Calculations with LDA in VASP 6.6.1 are used to identify the share of Te replaced by Se that brings the volume per atom of ZnCdTe2 (R3m) to 25.306 Å³, within 0.300 Å³. The set of permitted settings comprises 0, 25, 50, 75 and 100 % and nothing beyond these.

A first calculation is carried out at 100 % and returns 24.488 Å³.

The search began at the edge of the range of settings, where the computed value proved too low. All remaining candidates lie on a single side, and among them 50 % is examined next, with a result of 27.309 Å³.

The last two runs, joined by a straight line, indicate the target at roughly 86 %. The closest setting that can be used is 75 %, where the result is 25.861 Å³.

The search ends without a setting that meets the tolerance. The target of 25.306 Å³ falls between the values obtained for 75 % and 100 %, two neighbouring settings, and the nearer result is that of 75 %, namely 25.861 Å³. Interpolating linearly between them gives an estimate of about 85 %.